To find where the mean nearest-neighbour distance of BN (zinc blende) comes to 1.520 Å, within 0.002 Å, we vary the thickness of a film with (110) faces and calculate each setting with PBEsol in VASP 6.6.1. We can compute the crystal only at 5.1, 6.4, 7.6 and 8.9 Å.

The search opens at 7.6 Å with a result of 1.510 Å.

Too low. To find the direction, we add a run at 8.9 Å and obtain 1.520 Å.

This one is within the tolerance, and the search finishes.